We calculate the lattice parameter c of AlAsO4 (I-4) with PBEsol in GPAW 26.7.0 at several values of the share of As replaced by P, and stop when it reaches 7.5612 Å within 0.0070 Å. We restrict the search to 0, 25, 50, 75 and 100 %, since the setup allows runs at these settings only.

At 100 %, the first calculation yields 7.4270 Å. Because the first run starts at the end of the available range and falls short of the target, the search continues only on the remaining side. Setting 75 % follows and yields 7.4737 Å. By a linear estimate, the target lies at about 28 %. The run at 25 %, the nearest available setting, gives 7.5402 Å. A linear estimate from the last two runs puts the target near 9 %. We run the nearest available setting, 0 %, and get 7.5609 Å. The result matches 7.5612 Å within the tolerance, and the search stops after four runs.